**Finding a crystal with a set minimum direct gap among crystals that contain gallium**

This search covers 8 crystals that contain gallium and looks for a minimum direct gap of 3.125 eV within 0.070 eV, using PBE0@PBE as implemented in GPAW 26.7.0 for one candidate after another. Keep in mind that the geometries were taken from a PBE+D3(BJ) relaxation done beforehand. Below is the mean atomic mass of each candidate, known before the search starts.

| candidate | mean atomic mass (u) |
|---|---|
| Ga3InSe2S2 (P3m1) | 68.3 |
| AlGaB2N4 (P-6m2) | 21.8 |
| Ga3TeSe2 (Cm) | 82.5 |
| GaTeCl (Pnnm) | 77.6 |
| GaS (P-6m2) | 50.9 |
| Ga3InS4 (P3m1) | 56.5 |
| Ga3Se2S (Cm) | 66.5 |
| Al2Ga5InTe8 (P3m1) | 96.1 |

Earlier results tell us that for crystals that contain gallium, the minimum direct gap is mostly smaller when the mean atomic mass is higher. That guides the choice here.

The first candidate is Ga3InS4. Its minimum direct gap comes out as 2.822 eV. Too low. The next candidate is GaS, with a lower mean atomic mass of 50.9 u, and it gives 3.108 eV. That is within the tolerance, so this is the crystal we were looking for.